### Searching among crystals that contain chlorine for a wanted maximum zone-centre phonon frequency without LO shift

The goal is to find which of 12 crystals that contain chlorine has a maximum zone-centre phonon frequency without LO shift of 338.6 cm⁻¹, within 10.0 cm⁻¹. The maximum zone-centre phonon frequency without LO shift is calculated with PBE in Quantum ESPRESSO, one candidate at a time. The table below lists the mean nearest-neighbour distance of each candidate. These values come from earlier calculations.

| candidate | mean nearest-neighbour distance (Å) |
|---|---|
| CaClF (P4/nmm) | 2.573 |
| Rb5ICl4 (P4/mmm) | 3.398 |
| Rb2PdCl6 (Fm-3m) | 2.632 |
| PbClF (P6_3/mmc) | 2.716 |
| PbClF (P4/nmm) | 2.749 |
| LaClO (P4/nmm) | 2.662 |
| CsBa2AsCl2 (P-6m2) | 3.373 |
| NaAuCl2 (P4/mmm) | 2.767 |
| Rb3BrCl2 (P-6m2) | 3.386 |
| ScBe2N2Cl (P-6m2) | 1.947 |
| NaCuCl2 (P4/mmm) | 2.681 |
| Cs2NaInCl6 (Fm-3m) | 2.830 |

We use a trend to guide the search. For crystals that contain chlorine, earlier results link a larger mean nearest-neighbour distance to a lower maximum zone-centre phonon frequency without LO shift in most cases. I started with Rb3BrCl2. The calculation gives 149.0 cm⁻¹. This result is too low. So the next candidate should have a smaller mean nearest-neighbour distance. I chose NaAuCl2, with a mean nearest-neighbour distance of 2.767 Å. It gives 213.1 cm⁻¹. The last result is below the target. So I looked for a smaller mean nearest-neighbour distance. CaClF has a mean nearest-neighbour distance of 2.573 Å and gives 327.1 cm⁻¹. The value lies below the target. A crystal with a smaller mean nearest-neighbour distance is therefore next. This is ScBe2N2Cl, at 1.947 Å. The result is 817.0 cm⁻¹. After four runs, no matching crystal was found. The search rule and the earlier results set the expected mean nearest-neighbour distance between 1.947 Å and 2.573 Å. However, no untried candidate has a mean nearest-neighbour distance in this interval. The nearest result belongs to CaClF, with a value of 327.1 cm⁻¹.